A search of crystals of space group C2/m for a target band gap

In this example we ask which of 10 crystals of space group C2/m has a band gap of 2.5 eV, within 0.1 eV. The band gap is calculated for one candidate at a time, using SCAN in VASP. Before these calculations were made, the structures were relaxed with r2SCAN. The table below gives the mean atomic mass of each candidate, which is known in advance.

| candidate | mean atomic mass (u) |
|---|---|
| HfTi3Se8 | 79 |
| VGaO4 | 31 |
| Nb2MoN3 | 54 |
| RbAuI3 | 133 |
| ZrHfN2 | 74 |
| HfTi3S8 | 48 |
| HfTi3O8 | 38 |
| ZrHf3N4 | 85 |
| Sc2Si2O7 | 23 |
| Ba4NbInO8 | 63 |

It helps to know a trend seen in earlier results for crystals of space group C2/m: a higher mean atomic mass usually comes with a smaller band gap. We rely on this trend when picking candidates. For the first run we choose RbAuI3, and obtain 0.9 eV. Since the value is too low, the next candidate should have a lower mean atomic mass. We take HfTi3Se8 (79 u) and find 0.0 eV. This is a step in the wrong direction, although the rule of thumb suggested otherwise. The mean atomic mass is clearly not all that counts, as the case of HfTi3Se8 shows. Since the value is too low, the next candidate should have a lower mean atomic mass. We take VGaO4 (31 u) and find 2.5 eV. This crystal meets the target within the tolerance, which concludes the search.